The aim of this part is to find the biaxial strain in the (10-10) plane at which the density of CoCu (WC type) reaches 9.18 g/cm³, to within 0.01 g/cm³, using PBEsol calculations in GPAW. Only the settings 0, +0.75, +1.5 and +2.25 % were available for the runs.

A first run was made at 0 % and gave 9.27 g/cm³.

It is known that stretching a crystal usually lowers its density. As the current value was too high, this pointed towards +0.75 %, and that run returned 9.19 g/cm³.

This is close enough to the target of 9.18 g/cm³, so the search ended after two runs.